**Setting the mean nearest-neighbour distance of CsPb2Cl5 (I4/mcm) by pressure**

Objective: find the pressure at which the mean nearest-neighbour distance of CsPb2Cl5 (I4/mcm) reaches 2.879 Å, within 0.001 Å. Method: PBEsol calculations in GPAW. Only the settings 0, 1, 2 and 3 GPa can be run.

A first calculation at 1 GPa returns 2.886 Å. Value so far: too high. Known behaviour: pressure usually brings the atoms closer together. Next setting: 2 GPa, result 2.879 Å. This satisfies the tolerance, so no further runs are needed. Total: two runs.